The question is which of 14 crystals that contain nitrogen has a shear modulus of 139 GPa, within 5 GPa. I answer it by calculating the candidates one after another with PET-OMAD-S in UPET 0.3.1.

I start from earlier calculations, which give the formation energy for every candidate:

| candidate | structure | formation energy (eV/atom) |
|---|---|---|
| TaNb2V3N6 | Amm2 | −1.28 |
| Si3N4 | P6_3/m | −1.25 |
| ScInN2 | Pmc2_1 | −0.89 |
| YIn2N3 | Immm | −0.53 |
| ZrHf2Ti2N5 | C2/m | −1.93 |
| YMo4N5 | P4/mmm | −0.20 |
| HfTi2TaN4 | P3m1 | −1.74 |
| Zr3HfCN3 | Amm2 | −1.76 |
| YAlN2 | R3m | −1.27 |
| Ti2Mo2CN3 | R3m | −1.00 |
| Y2Sc2AlN5 | I4/mmm | −1.73 |
| ScBN2 | Pna2_1 | −1.30 |
| Ti4CN3 | P4/mmm | −1.73 |
| MgCu2N2 | P-3m1 | 0.14 |

I used a trend from earlier results for crystals that contain nitrogen. Those with a higher formation energy mostly have a lower shear modulus. I started with ZrHf2Ti2N5. Its shear modulus comes out as 147 GPa. Above target, so the next candidate is Zr3HfCN3, with a higher formation energy of −1.76 eV/atom. It gives 145 GPa. A straight line through the last two results puts the target at a formation energy of about −1.25 eV/atom. Of the remaining candidates, Si3N4 comes nearest (−1.25 eV/atom), and it gives 108 GPa. Since the result is too low, I moved to Y2Sc2AlN5, whose formation energy is lower at −1.73 eV/atom. The result is 137 GPa. With this result, I have found the crystal I was looking for, after four runs.